To find a crystal among 10 crystals that contain scandium with an effective hole mass of 0.34 mₑ, within 0.08 mₑ, the candidates were calculated one by one with PBE, using VASP 6.6.1. Values of the minimum direct gap for all candidates came from earlier calculations and are shown below.

```
candidate           minimum direct gap (eV)
ScInSi2O7 (C2)                         3.48
Sc2Al3InN6 (Amm2)                      0.91
LuScS3 (R-3c)                          1.63
LaSc2AlN4 (P2/m)                       0.37
LaLuSc2O6 (P4/mmm)                     2.73
Sc2O3 (Pnma)                           1.98
ScAlInBiO6 (R3)                        3.25
YSc2Ga2N5 (R3m)                        1.49
Y6ScInN8 (C2/m)                        0.76
ScTaPb2O6 (Amm2)                       2.92
```

Previous results for crystals that contain scandium indicated that the minimum direct gap and the effective hole mass mostly rose together, with a larger minimum direct gap usually meaning a larger effective hole mass. This informed the selection.

The first candidate was ScInSi2O7, whose effective hole mass came out as 2.41 mₑ. As the result lay above the target, Y6ScInN8 was taken next for its smaller minimum direct gap of 0.76 eV, and it gave 0.50 mₑ. A linear estimate from the last two results put the target near a minimum direct gap of 0.53 eV. The closest remaining candidate was LaSc2AlN4 (0.37 eV), which gave 0.41 mₑ. With this result the crystal being looked for had been found, after three runs.